Sought: the biaxial strain in the (0001) plane at which the volume per atom of WMo3TeS7 (P3m1) reaches 17.81 Å³, within 0.06 Å³. This is answered by calculations with MACE-MPA-0+D3(BJ) in MACE. The available settings are limited to -2, -1, 0, +1 and +2 %.

The search begins at 0 %, which gives 18.44 Å³. The value so far is too high. Since stretching a crystal usually gives it more volume, -2 % was run next. It gave 17.83 Å³. The target of 17.81 Å³ is met within the tolerance. The search is complete after two runs.